Pressure as a control on the lattice parameter b of K2TeOF4 (Cmcm)

At which pressure does the lattice parameter b of K2TeOF4 (Cmcm) reach 11.31 Å, within 0.10 Å? We answer this with PBEsol calculations in Quantum ESPRESSO 7.5. The choice of settings is limited to 0, 5, 10 and 20 GPa.

At 10 GPa, the first calculation yields 11.93 Å. The value so far is too high. Since pressure usually shortens the lattice parameters, the next run uses 20 GPa. It gives 11.27 Å.

The result lies within the tolerance, and the target of 11.31 Å is met after two runs. Interpolated between the runs, 11.31 Å corresponds to about 19.39 GPa.